**Tuning the density of InP (zinc blende) by share of In replaced by Al**

To establish the share of In replaced by Al at which the density of InP (zinc blende) equaled 3.0 g/cm³ to within 0.1 g/cm³, a series of PBE calculations was run in GPAW. Only the settings 0, 25, 50, 75 and 100 % were available for the calculations.

The starting point was 100 %, with a result of 2.3 g/cm³.

With the first result too low at an end of the available range, all remaining candidates lay on a single side. 75 % was tried next and gave 3.0 g/cm³.

This value fell within the tolerance, so the search was concluded after two runs.